The search covers 10 crystals that contain carbon. Its aim is a mean nearest-neighbour distance of 2.18 Å, within 0.02 Å. Each step is one calculation with PBEsol in VASP.

The mean atomic mass of each candidate is already known. The table lists it.

```
candidate   structure  mean atomic mass (u)
Ta4Ge3C            Pm                 119.2
Ta2C3            Pnma                  79.6
Si3GeC2            Cm                  30.2
CaMgC2O6          R-3                  18.4
Ti4CN3         P4/mmm                  30.7
NbCrSiC          Pmm2                  46.2
TiTa4NbC6        P3m1                  78.1
Ti3TlC          Pm-3m                  72.0
TaNbCr2C2        P3m1                  67.0
ZrTa2Mo3C6       P2/m                  67.8
```

Earlier results for crystals that contain carbon show a trend. Those with a higher mean atomic mass mostly have a larger mean nearest-neighbour distance. This guides the choice of candidate. For Ti3TlC, the first candidate, the mean nearest-neighbour distance is 2.28 Å. The target is lower. Hence TaNbCr2C2 is tried, whose mean atomic mass is lower at 67.0 u. Its value is 2.03 Å. The target is higher. Hence ZrTa2Mo3C6 is tried, whose mean atomic mass is higher at 67.8 u. Its value is 2.18 Å. This result meets the target of 2.18 Å. The search ends with this crystal.